# Which of the crystals that contain oxygen has the wanted Debye temperature

There are 13 crystals that contain oxygen to choose from. We want one with a Debye temperature of 407.35 K, give or take 8.00 K. We calculate one candidate at a time with MACE-MPA-0 in MACE 0.3.16. The table below gives the known mean atomic mass of every candidate.

| candidate | mean atomic mass (u) |
|---|---|
| TaInO4 (P2/c) | 59.96 |
| Ga2InCuO4 (P-6m2) | 47.73 |
| TaNbH2O6 (C2/c) | 37.19 |
| HgO (wurtzite) | 108.29 |
| NaLuO2 (I4_1/amd) | 57.49 |
| Ba4SrO5 (I4/m) | 71.69 |
| Mg2ScAl3O8 (R-3m) | 21.61 |
| Li2VBiO6 (R3) | 36.98 |
| MgZnSnO4 (Pmma) | 38.91 |
| NaLiIr2O6 (R3) | 51.04 |
| LuTaO4 (C2) | 69.99 |
| Zn2HgO3 (R-3m) | 63.22 |
| BaSrLi8B4O12 (Cmmm) | 19.83 |

Earlier results for crystals that contain oxygen show a trend. Those with a higher mean atomic mass mostly have a lower Debye temperature. I used this to choose the next candidate.

The first candidate is Ga2InCuO4. Its Debye temperature comes out as 423.74 K. This is too high. So we pick a crystal with a higher mean atomic mass: NaLiIr2O6, with 51.04 u. It gives 410.22 K. This is within the tolerance of the target. So this is the crystal we were looking for.